Aim of this series: the biaxial strain in the (001) plane giving CaZr3Pb2O9 (P4mm) a mean nearest-neighbour distance of 2.1156 Å within 0.0007 Å, found from runs with PBEsol in VASP 6.6.1. We could run the calculations at -1.5, -1, -0.5 and 0 %, and at no other settings.

Run 1 was made at -1.5 % and gave 2.1063 Å.

Result too low. Because stretching a crystal usually moves its atoms apart, the search moved to -1 %, which returned 2.1108 Å.

Fitting a straight line to the last two runs gave about -0.47 %. The closest setting on hand, -0.5 %, was run next and gave 2.1153 Å.

That met the target within the tolerance. The search was closed after three runs.